For ZnCd2Se2S (I-4m2), which thickness of a film with (100) faces gives a minimum direct gap of 1.248 eV within 0.040 eV? Calculations with LDA in CP2K 2026.2 answer this. All geometries come from a prior relaxation with r2SCAN. We can run at 4.2, 6.3, 8.4 and 10.5 Å and at no other setting.

Run 1 at 4.2 Å gives 1.963 eV. Run one was made at an extreme setting and came out too high. That leaves settings on one side only. 8.4 Å is next, with a result of 1.413 eV. The step was too small. Going further, to 10.5 Å, gives 1.258 eV. The result is close enough to 1.248 eV. The search ends here, after three runs.